## Finding the share of O replaced by S at which TiO2 (rutile) reaches the wanted formation energy

Using SevenNet-l3i5 in SevenNet, we search for the share of O replaced by S at which the formation energy of TiO2 (rutile) equals -1.133 eV/atom within 0.090 eV/atom. Calculations can be run at 0, 25, 50 and 100 % and at no other settings.

At 0 %, the first run gives -3.017 eV/atom. Result of the first run: too low, at the end of the range of settings. The search therefore continues on the one remaining side, with 25 %, which gives -2.462 eV/atom.

The last two runs, joined by a straight line, point to about 85 %. The nearest setting available is 100 %, which gives -1.173 eV/atom. The result meets the target of -1.133 eV/atom within tolerance, and the search is complete.